Here's a search through 11 films with (111) faces for a work function of 4.184 eV (tolerance 0.070 eV). Each work function is a revPBE calculation in SIESTA, done one candidate at a time. The table below lists the mean nearest-neighbour distance of each candidate, as known from earlier calculations.

| candidate | crystal structure | film | mean nearest-neighbour distance (Å) |
|---|---|---|---|
| Fe2Au(111) | – | 7 Å, Fe at the surface | 2.7851 |
| HfVIr6(111) | – | 9 Å, V at the surface | 2.6338 |
| Mg9CdHg2(111) | – | 8 Å, Hg at the surface | 3.0594 |
| ZrHfIr6(111) | – | 9 Å, Zr at the surface | 2.7412 |
| Mg9CdAg2(111) | – | 8 Å, Ag at the surface | 3.0582 |
| HfIr3(111) | – | 9 Å, Hf at the surface | 2.7445 |
| Mg3Cd(111) | – | 8 Å, Cd at the surface | 3.0605 |
| Al2Pt(111) | antifluorite | 3.4 Å | 2.5233 |
| LaPb3(111) | Cu3Au type | 5.7 Å | 3.4443 |
| Au(111) | – | 7 Å, Au at the surface | 2.9022 |
| AuPd2(111) | – | 7 Å, Pd at the surface | 2.8813 |

Looking at earlier results for films with (111) faces, those with a larger mean nearest-neighbour distance tend to have a smaller work function. I used that to pick candidates.

1. Fe2Au(111) comes first, at 4.006 eV.
2. Too low. Moving to a smaller mean nearest-neighbour distance, the next candidate is ZrHfIr6(111) (2.7412 Å), which gives 4.186 eV.

This crystal fits 4.184 eV, which means the search is over after two runs.